Calculations with rigid-ion Morse in LAMMPS 22 Jul 2025 were used to determine at which biaxial strain in the (100) plane the mean nearest-neighbour distance of ZrTi3O8 (C222) came to 1.923 Å, within 0.001 Å. Runs could be performed only at -2.4, -1.2, 0, +1.2 and +2.4 %.

The first value obtained, at 0 %, was 1.925 Å. Because stretching a crystal usually moves its atoms apart, and the value obtained so far was too high, the appropriate next setting was -2.4 %. It gave 1.920 Å. A straight line through the last two runs reached the target at about -1.0 %. The nearest available setting was -1.2 %, which gave 1.923 Å. At -1.2 % the result, 1.923 Å, met the target, so no further runs were needed beyond these three runs.